Target: a band gap of 0.7 eV, with a tolerance of 0.1 eV. Candidates: 9 crystals that contain zirconium. Each is calculated in turn with PBEsol in GPAW. We start from the formation energy of each candidate, known from earlier calculations:

| candidate | structure | formation energy (eV/atom) |
|---|---|---|
| NaLaZr2O6 | I-42m | −3.240 |
| ZrHfNbN3 | I4mm | −1.688 |
| ZrSi4C5 | I-4 | −0.097 |
| Mg2ZrTiO6 | P4/mmm | −2.553 |
| Zr2HC | R-3m | −0.788 |
| Zr3Ge3N8 | R3 | −0.713 |
| Ca2ZrHfO6 | P4/mmm | −3.225 |
| ZrHfTa2Si4 | Pmmm | −0.427 |
| Zr2HfTiO8 | Immm | −3.366 |

Earlier results for crystals that contain zirconium point to a trend. A higher formation energy mostly comes with a smaller band gap, so we pick candidates accordingly. The first candidate is ZrHfTa2Si4, with a band gap of 0.0 eV. That's too low, so next is a crystal with a lower formation energy: Zr2HC, at −0.788 eV/atom. It gives 0.0 eV. Because the result is too low, ZrHfNbN3 is calculated next. Its formation energy of −1.688 eV/atom is lower, and it yields 0.0 eV. The result is below the target, which points to a crystal with a lower formation energy. For Mg2ZrTiO6, with a formation energy of −2.553 eV/atom, the value obtained is 0.7 eV. This crystal meets the target, and the search ends after four runs.